### Search over the biaxial strain in the (001) plane for a target in-plane stress of Al2O3 (C2/m)

The aim is an in-plane stress of 3.44 GPa for Al2O3 (C2/m), within 0.60 GPa. The biaxial strain in the (001) plane required is searched for with PBE in CP2K 2026.2. Calculations are available for -1.6, -0.8, +0.8 and +1.6 % only.

The first calculation, at +1.6 %, results in 6.07 GPa.

It is known that more stretching needs more tensile stress. As the current value is too high, +0.8 % is run next and gives 3.06 GPa.

The target of 3.44 GPa is met within the tolerance, and the search is stopped.

For exactly 3.44 GPa, interpolation between the runs suggests a setting of about +0.901 %.